At which biaxial strain in the (0001) plane does the mean nearest-neighbour distance of AlInAsP (P3m1) come to 2.4301 Å, within 0.0010 Å? We run PBE+D3(BJ) calculations in CP2K to find out. We restrict the search to -0.75, 0, +0.75 and +1.5 %, since the setup allows runs at these settings only.

We begin with a run at 0 %, which gives 2.4364 Å.

The result so far is too high. Since stretching a crystal usually moves its atoms apart, the search moves to -0.75 %, which gives 2.4297 Å. The value is close enough to 2.4301 Å, so no further runs follow.